## Finding the shear strain between [11-20] and [0001] at which ScFeBi2O6 (R3) has the desired band gap

This search concerns ScFeBi2O6 (R3): which shear strain between [11-20] and [0001] brings its band gap to 0.928 eV, within 0.005 eV? Each run is a calculation with revPBE in VASP. Structural relaxation had been carried out earlier with PBEsol, not with the method of these calculations. Runs can be carried out at the following settings only: 0, +2.25, +4.5 and +6.75 %.

The first run, at 0 %, gives 0.948 eV. Since the first run was made at an extreme setting and returned a value that was too high, the search can continue in one direction only. The next run used +2.25 % and gave 0.926 eV. The result lies within the tolerance of the target value, so the search is complete after two runs.